# The uniaxial stress of HfNb3O8 (Pmmm) as a function of strain along [100] under uniaxial stress

The question addressed here is at which strain along [100] under uniaxial stress the uniaxial stress of HfNb3O8 (Pmmm) equals 1.95 GPa to within 0.40 GPa. Calculations with PET-OMAD-S in UPET 0.3.1 are used to answer it. The available runs are restricted to the settings -2, -1, +1 and +2 %.

The search starts at -1 %, where the result is -2.26 GPa.

It is known that more stretching needs more tensile stress. With the present value too low, the appropriate next setting is +1 %, and it gives 2.13 GPa.

This lies within the tolerance, and the search is complete after two runs.

The setting for exactly 1.95 GPa, interpolated between the runs, is about +0.92 %.